Sought is the share of Mg replaced by Ca that brings the bulk modulus of MgSe (rock salt) to 55.1 GPa, to within 0.8 GPa, as calculated with r2SCAN in VASP. Runs can be done only at 0, 25, 50, 75 and 100 %.

A first calculation at 25 % yields 61.8 GPa.
Since the value is too high and a single run gives no direction, a second run follows at 0 %, with 67.2 GPa.
Next comes 50 %, the available setting nearest to 56 %, where a straight line through the last two runs reaches the target. It gives 57.7 GPa.
The straight line through the last two points meets the target near 64 %. Next, then, is 75 %, with 54.5 GPa.
The search therefore ends here, after four runs, with a result close enough to 55.1 GPa.